I searched for the pressure at which the calculated lattice parameter a of HfSe2 (CdI2 type) equals 3.7093 Å within 0.0030 Å. All runs used r2SCAN+D3(BJ) in VASP 6.6.1. Only a fixed set of settings could be run, namely 0, 1, 2, 3 and 4 GPa.

At 0 GPa, the first calculation yielded 3.7441 Å.
The last result was too high, and because pressure usually shortens the lattice parameters, the following run used 1 GPa. It returned 3.7256 Å.
A straight line through the last two runs reaches the target at about 1.9 GPa. The nearest available setting is 2 GPa, and it gave 3.7085 Å.
The result meets the target of 3.7093 Å within the tolerance, which ended the search after three runs.